We seek, among 10 crystals with the rock-salt structure, a crystal whose density is 4.884 g/cm³ to within 0.100 g/cm³. Each candidate is calculated in turn using CHGNet 0.3.0 in the chgnet package. The candidates and their known mean atomic masses:

```
candidate  mean atomic mass (u)
HgS                         116
GaP                          50
YS                           60
ZnO                          41
ZnS                          49
ScP                          38
AgF                          63
MgO                          20
AlAs                         51
CdS                          72
```

In earlier results for crystals with the rock-salt structure, crystals with a higher mean atomic mass mostly have a higher density. This rule, which applies to crystals with the rock-salt structure, directs the search. We begin with ScP and obtain 3.321 g/cm³. This is too low, so a crystal with a higher mean atomic mass is tried next: AgF, whose mean atomic mass is 63 u. It gives 6.485 g/cm³. From the last two results, a linear estimate gives a mean atomic mass of roughly 50 u. Among the candidates left, GaP is nearest with 50 u. The result is 4.875 g/cm³. This crystal is the one sought, and the search ends.